For AlInAs2 (R3m), the band gap depends on the strain along [0001] under uniaxial stress. Using r2SCAN in VASP, we search for the strain along [0001] under uniaxial stress that gives 1.23 eV, within 0.01 eV. Consider only -3, -2, -1 and 0 %, since runs at any other setting are not possible here.

Start with 0 %. The result is 1.06 eV. At the outermost setting the value is too low. The remaining candidates all lie on one side, and the next is -2 %. This run gives 1.20 eV. The value moved toward the target but did not reach it, so we continue to -3 %. The result is 1.25 eV. Result. Between -3 % and -2 % there is no further setting, and the target 1.23 eV lies between their results. Neither is within the tolerance. The best available choice is -3 %, which gives 1.25 eV. Interpolating linearly, the target corresponds to about -2.6 %.